This section searches 15 crystals of space group Immm for a Debye temperature of 388 K, with a tolerance of 10 K. The calculations use PET-OMat-S in UPET 0.3.1 and proceed candidate by candidate. For each candidate, the volume per atom is already known from previous calculations. The table below shows these values.

| candidate | volume per atom (Å³) |
|---|---|
| VCo2 | 11.354 |
| Hf2NbC3 | 12.111 |
| MoSn3O8 | 12.438 |
| Sc2MnS3 | 17.512 |
| Hf3V2N5 | 10.695 |
| Ta2VC3 | 10.610 |
| Fe2Ni3 | 11.140 |
| AlCo2Ir | 12.572 |
| Hf4TiB5 | 13.638 |
| Sc2GaN3 | 11.032 |
| Fe3Co | 11.529 |
| Hf2NiRu | 16.601 |
| ReW3 | 15.898 |
| GaIn2As2P | 21.611 |
| AgW3 | 16.475 |

Among crystals of space group Immm, a larger volume per atom has in earlier results mostly gone together with a lower Debye temperature. The search draws on this tendency. A first calculation for AgW3 gives a Debye temperature of 278 K. Too low a result points to a crystal with a smaller volume per atom. The choice is Hf4TiB5, with 13.638 Å³. It yields 364 K. Through the two latest results we draw a straight line, which meets the target near a volume per atom of 12.846 Å³. We take AlCo2Ir, with 12.572 Å³, and obtain 391 K. With this result the target is met within the tolerance. This crystal is the answer, and the search took three runs.